## Finding a crystal with a set formation energy among crystals of space group Pccm

Among 8 crystals of space group Pccm, the aim was a formation energy of -0.36 eV/atom to within 0.03 eV/atom. Each candidate was calculated in turn with PBE in VASP.

The table gives the mean atomic mass of each candidate, known in advance.

| candidate | mean atomic mass (u) |
|---|---|
| Mn4NiP | 51.57 |
| KNaH2S2 | 21.37 |
| NaLiH2S2 | 16.01 |
| NaCuH2Se2 | 41.08 |
| Cr4PtSi | 71.86 |
| NaCuTe2H2 | 57.29 |
| NaCuH2S2 | 25.45 |
| NaCuH2O2 | 20.09 |

Among crystals of space group Pccm, earlier results had shown that the formation energy was mostly higher where the mean atomic mass was higher. We used this to pick candidates. The search began with Cr4PtSi, at 0.04 eV/atom. The result was above the target, so Mn4NiP came next, at a lower mean atomic mass of 51.57 u. It gave -0.04 eV/atom. Since the result was too high, we chose NaCuH2S2, with a lower mean atomic mass of 25.45 u. It gave -0.37 eV/atom. This was the crystal the search had been looking for, found after three runs.